Here the search runs over 9 crystals that contain boron. The aim is an effective hole mass of 0.50 mₑ, within 0.02 mₑ, and each candidate is calculated separately with TPSS in VASP. The following table gives, for each candidate, the band gap obtained in earlier calculations.

```
candidate    structure  band gap (eV)
InBN2              R3m          0.653
BAs        zinc blende          1.188
AlB5N6              R3          5.236
InBN2             P3m1          0.629
BN         zinc blende          4.448
Ga3B2N5          I-4m2          2.744
B6Sb5P            P3m1          0.496
AlIn3B2N6         P31m          0.646
AlBN2           Pca2_1          4.585
```

For crystals that contain boron, previous results indicate that the band gap and the effective hole mass tend to rise together, those with a larger band gap mostly having a larger effective hole mass. We use this to pick candidates.

The search starts with InBN2 (R3m). Its effective hole mass is 0.27 mₑ. The result lies below the target. We therefore turn to a crystal with a larger band gap, namely BN (4.448 eV), and obtain 0.52 mₑ. Its result lies within the tolerance of the target, so this is the crystal sought, found after two runs.